**The biaxial strain in the (100) plane at which Si3Ge4Sn3C2 (Pmm2) reaches a given mean nearest-neighbour distance**

To find the biaxial strain in the (100) plane at which Si3Ge4Sn3C2 (Pmm2) has a mean nearest-neighbour distance of 2.2918 Å (within 0.0010 Å), calculations were run with r2SCAN using VASP. Within this data set, results can only be looked up at -2, -1, 0, +1 and +2 %.

The first run, at -1 %, gives 2.2997 Å. So far the value is too high. It is known that stretching a crystal usually moves its atoms apart. This points to -2 % as the next setting, and the run there gives 2.2919 Å. This meets the target of 2.2918 Å within the tolerance. The search took two runs in total.